Biaxial strain in the (001) plane as a handle on the minimum direct gap of Si13Ge3 (Cm)

For Si13Ge3 (Cm), we want the biaxial strain in the (001) plane that gives a minimum direct gap of 0.841 eV within 0.005 eV. Calculations with PBEsol in CP2K settle this. All calculations start from structures relaxed with PBE. Keep in mind that runs can be done only at -1.6, -0.8, 0, +0.8 and +1.6 %.

The first run, at 0 %, gives 0.857 eV. Too high so far, and with one point the direction is unknown. The run at +0.8 % gives 0.844 eV. This result is close enough to 0.841 eV, so we stop here.